The aim is to find the share of Zr replaced by Ti that gives Zr3HfO8 (I-42m) a maximum zone-centre vibration frequency of 734.91 cm⁻¹, within 5.00 cm⁻¹. This is worked out with a series of calculations using PBEsol in VASP 6.6.1. The choice is limited to the settings that can actually be calculated, namely 0, 33.3, 66.7 and 100 %.

A first calculation at 0 % yields 694.65 cm⁻¹.

The opening run sat at one end of the range of settings, and its value was too low. With only one direction left to explore, we move to 33.3 %, which produces 733.51 cm⁻¹. With this result inside the tolerance, the search is complete after two runs.